The target is a density of 8.274 g/cm³ for WMoSi4 (Cmmm), with an accepted deviation of 0.040 g/cm³. The required biaxial strain in the (100) plane is found from a series of LDA calculations in the unnamed plane-wave code. Runs are possible at the following settings only: -3, -1.5, 0, +1.5 and +3 %.

The initial setting is -1.5 %, for which the calculation gives 8.493 g/cm³. So far the result is too high. It is known that stretching a crystal usually lowers its density. The search is therefore moved to +1.5 %, and 8.081 g/cm³ is obtained. The last two runs are joined by a straight line, which meets the target at roughly +0.1 %. A run at 0 %, the nearest available setting, yields 8.283 g/cm³. The search therefore ends, the target of 8.274 g/cm³ having been reached within the tolerance after three runs.

The table below lists each run described above, in the order of execution.

| strain (%) | density (g/cm³) |
|---|---|
| -1.5 | 8.493 |
| 1.5 | 8.081 |
| 0 | 8.283 |